At which share of Pb replaced by Cd does CsPbBr3 (cubic perovskite) have a density of 4.833 g/cm³? Tolerance 0.006 g/cm³. Runs use PBEsol in VASP 6.6.1. We can compute at 0, 25, 50, 75 and 100 % and at no other settings.

First run at 75 %: 4.871 g/cm³.

Too high. One run does not show which way to go. Second run at 100 %: 4.884 g/cm³.

By a straight line through the last two points, the target lies at about 2 %. The run at 0 %, the closest setting available, gives 4.757 g/cm³.

A line through the last two points hits the target near 60 %. Closest option is 50 %. Got 4.830 g/cm³.

This meets the target of 4.833 g/cm³. Done after four runs.